We look for the biaxial strain in the (0001) plane at which Al2O3 (R-3c) has a band gap of 7.245 eV, within 0.040 eV, using HSE06@PBE calculations in GPAW. A relaxation with PBEsol preceded these calculations and fixed the structures. Calculations are available only at the following settings: 0, +0.75, +1.5 and +2.25 %.

A first calculation at 0 % yields 7.978 eV. Starting at an extreme setting gave a value above the target. The remaining candidates therefore all lie on one side, and +0.75 % is tried next. The result is 7.735 eV.

A straight line through the last two runs reaches the target at about +2.26 %. The nearest available setting is +2.25 %, which gives 7.258 eV. The target is reached at +2.25 %, with 7.258 eV, after three runs.